## Screening crystals of two elements for a target maximum zone-centre phonon frequency without LO shift

Problem: find a crystal among 11 crystals of two elements with a maximum zone-centre phonon frequency without LO shift of 294.93 cm⁻¹, within 10.00 cm⁻¹. Method: calculate the maximum zone-centre phonon frequency without LO shift with AM05 in Quantum ESPRESSO 7.5, candidate by candidate.

Earlier calculations give the mean nearest-neighbour distance of each candidate, as listed in the table below.

| candidate | structure | mean nearest-neighbour distance (Å) |
|---|---|---|
| NbP | I4_1md | 2.5142 |
| Ir3Si | Cu3Au type | 2.6753 |
| InPt3 | Cu3Au type | 2.8197 |
| CsBr | CsCl type | 3.7541 |
| MgS | wurtzite | 2.4521 |
| SiSn | zinc blende | 2.6006 |
| MgTl | CsCl type | 3.1378 |
| HfN | rock salt | 2.2497 |
| NbAs | I4_1md | 2.6022 |
| PbTe | rock salt | 3.2308 |
| SiGe | zinc blende | 2.3986 |

Among crystals of two elements, a larger mean nearest-neighbour distance mostly goes with a lower maximum zone-centre phonon frequency without LO shift, according to earlier results. We use this to choose the next candidate. First, InPt3 is calculated. The result is 190.90 cm⁻¹. The result is below the target. We therefore turn to a crystal with a smaller mean nearest-neighbour distance, namely NbP (2.5142 Å), and obtain 390.96 cm⁻¹. The linear estimate from the last two results is a mean nearest-neighbour distance of about 2.6608 Å. Of the crystals left, Ir3Si, at 2.6753 Å, is nearest, and it gives 218.75 cm⁻¹. A linear estimate based on the last two results points to a mean nearest-neighbour distance of about 2.6040 Å. We take NbAs, whose mean nearest-neighbour distance of 2.6022 Å is closest among those left, and get 270.07 cm⁻¹. Too low. A smaller mean nearest-neighbour distance should help, so the next candidate is SiSn, with a mean nearest-neighbour distance of 2.6006 Å. It gives 343.40 cm⁻¹. Across five runs, no crystal was found that meets the requirement. The reasoning is as follows: the rule and the results gathered so far point to a mean nearest-neighbour distance between 2.6006 Å and 2.6022 Å, but none of the candidates still untried has a value in that window. The closest result was obtained for NbAs, namely 270.07 cm⁻¹.